To find which of 11 crystals that contain germanium reached a minimum direct gap of 4.521 eV, within 0.070 eV, candidates were calculated singly with TPSS in VASP. The structures used here had first been relaxed with PBE.

The table gives the mean atomic mass of each candidate, known in advance.

| candidate | structure | mean atomic mass (u) |
|---|---|---|
| SiGe | P3m1 | 50.4 |
| Ge3N4 | I-43d | 39.1 |
| Ge3N4 | Fd-3m | 39.1 |
| SiGeO4 | C222_1 | 27.5 |
| Sc2GeTe3Se | Imm2 | 89.2 |
| Ge2SnTe3 | P-3m1 | 107.8 |
| GeSnSb4Se8 | Cm | 93.6 |
| Ge3N4 | P6_3/m | 39.1 |
| Si3Ge | P3m1 | 39.2 |
| Si3Ge | P2_1/m | 39.2 |
| Ga4GeO8 | C2/m | 36.9 |

The choice of candidates drew on a pattern seen earlier in crystals that contain germanium: where the mean atomic mass was higher, the minimum direct gap was mostly smaller.

The calculation for GeSnSb4Se8, the first candidate, gave 0.318 eV. With the result too low, the next pick was SiGeO4, whose mean atomic mass was lower at 27.5 u. It gave 4.518 eV. With that result, the search had found its crystal after two runs.